Target: an ionisation energy of 5.735 eV, with a tolerance of 0.060 eV, from a pool of 9 films that contain germanium. We calculate candidates one by one with HSE06 in the unnamed code. Structure relaxation was done first, with r2SCAN, and the values here build on those structures. Earlier calculations give the band gap of each candidate. The table below lists them.

| candidate | crystal structure | film | band gap (eV) |
|---|---|---|---|
| Si2GeSn(11-20) | R3m | 8.3 Å, H-capped | 1.8 |
| BaAlGeF(101) | P4/nmm | 7.7 Å | 0.4 |
| Cu2GeS3(100) | Imm2 | 5.6 Å | 0.6 |
| Cu2GeTeS2(100) | Imm2 | 7.8 Å | 1.2 |
| HfGeSe(100) | P4/nmm | 7.4 Å | 0.2 |
| CuGeAsSe(11-20) | R3m | 3.9 Å | 1.7 |
| Mg2Ge(110) | antifluorite | 6.7 Å | 0.2 |
| Si6GeC(11-20) | R3m | 3.7 Å | 1.1 |
| HgGeS(11-20) | P3m1 | 5.3 Å | 1.7 |

In earlier results for films that contain germanium, the ionisation energy was mostly higher where the band gap was larger. This tells us which candidate to try next. The first candidate is Cu2GeTeS2(100), and its ionisation energy comes out as 5.600 eV. Below the target, so a larger band gap is next: CuGeAsSe(11-20) with 1.7 eV. Result: 5.709 eV. So this crystal is the one we were looking for.